From 10 crystals with the zinc-blende structure, a crystal with a volume per atom of 19.06 Å³, within 0.60 Å³, was sought. Each candidate was calculated individually with SCAN in VASP. The mean atomic mass was already known for every candidate and is listed below.

| candidate | mean atomic mass (u) |
|---|---|
| ZnS | 48.7 |
| SiSn | 73.4 |
| MgO | 20.2 |
| InP | 72.9 |
| HgO | 108.3 |
| AlAs | 51.0 |
| GaAs | 72.3 |
| InAs | 94.9 |
| ZnN | 39.7 |
| BAs | 42.9 |

Candidates were selected using the trend found earlier for crystals with the zinc-blende structure: a higher mean atomic mass mostly came with a larger volume per atom.

The search began with GaAs, which gave 22.74 Å³. Since the value exceeded the target, the next candidate had a lower mean atomic mass. This was AlAs (51.0 u), which gave 22.81 Å³. Contrary to the expected trend, AlAs gave a value further from the target, which showed that the mean atomic mass was not the sole factor. The search was continued. The next candidate, ZnN, was chosen for its lower mean atomic mass of 39.7 u, because the previous value was too high. It gave 11.58 Å³. From the last two results, a straight line indicated a mean atomic mass of about 47.2 u. Of the crystals not yet calculated, ZnS (48.7 u) was closest and gave 19.36 Å³. This crystal met the requirement, and the search ended after four runs.